### Selecting from films that contain germanium by ionisation energy

There are 9 films that contain germanium to choose from. We want an ionisation energy of 5.854 eV, with a tolerance of 0.050 eV. CP2K 2026.2 computes one candidate at a time with LDA. The structures used here come from a relaxation with PBEsol.

Earlier calculations give the band gap of each candidate. The table lists these values.

```
candidate,crystal structure,film,band gap (eV)
Si4GeC(11-20),P3m1,3.6 Å,0.6
Si3Ge4C(010),Cm,9.4 Å,0.2
SiGe4(100),C2/m,"11.5 Å, H-capped",0.9
Zr2Ge4SeO11(10-11),–,"12 Å, Se at the surface",2.1
Ag2GeS3(100),Cmc2_1,5.8 Å,1.4
Si5Ge4C(11-20),R3m,3.8 Å,0.6
SiGeO4(001),P2_1,14.0 Å,2.6
GeSn2Te2Se(11-20),P3m1,8.5 Å,0.6
Cu2GeSe3(010),Cc,11.8 Å,0.2
```

We limit the rule to films that contain germanium. For these, earlier results show that a larger band gap mostly means a higher ionisation energy. The next candidate is chosen accordingly.

The first calculation is for SiGe4(100). It yields 4.416 eV. This is too low. So a crystal with a larger band gap comes next. That is Ag2GeS3(100), with a band gap of 1.4 eV. It gives 5.851 eV. The result meets 5.854 eV. So this crystal is the answer.